Using MACE-MPA-0 in MACE, we searched among 14 crystals of space group Cm that contain phosphorus for one whose density is 4.3 g/cm³, allowing a deviation of 0.1 g/cm³, and calculated the candidates one by one.

The mean atomic mass of every candidate is already known and is listed in the table below.

| candidate | mean atomic mass (u) |
|---|---|
| AlGa2P3 | 43.23 |
| Al3SbAsP | 51.43 |
| Ta3Nb2P5 | 88.35 |
| Ga2In4As5P | 83.69 |
| In5Sb2As2P | 99.84 |
| AlGa2InP4 | 50.64 |
| AlB5As2P4 | 29.56 |
| Ga6In2SbAsP6 | 64.41 |
| YAl3P3N | 34.60 |
| Al2Ga6As7P | 64.23 |
| AlB3P2N2 | 18.67 |
| Al3GaIn2P6 | 47.18 |
| Al4GaAs2P3 | 42.04 |
| Ga5As4P | 67.93 |

Since earlier work on crystals of space group Cm that contain phosphorus found that a higher mean atomic mass usually accompanies a higher density, the candidates were chosen with this in mind.

For Al4GaAs2P3, the first candidate, the density turned out to be 3.2 g/cm³.

As that fell short of the target, Al3SbAsP followed, a crystal with a higher mean atomic mass (51.43 u), and it gave 3.5 g/cm³.

Drawing a straight line through the two most recent results points to a mean atomic mass of roughly 76.47 u. Among the candidates left, Ga2In4As5P lies closest, at 83.69 u, and its calculation returned 5.1 g/cm³.

A straight line through the last two results puts the target at a mean atomic mass of about 67.56 u. Of the remaining candidates, Ga5As4P comes nearest with 67.93 u, and it gave 4.9 g/cm³.

This is too high, so we turned next to a crystal with a lower mean atomic mass, namely Al2Ga6As7P, whose mean atomic mass is 64.23 u. It gave 4.6 g/cm³.

Taken together, the results so far and the rule that guided the search place the wanted crystal at a mean atomic mass between 51.43 u and 64.23 u, yet none of the untried candidates falls in that range, so the search ends here without a match. The closest result was that of Al2Ga6As7P, at 4.6 g/cm³.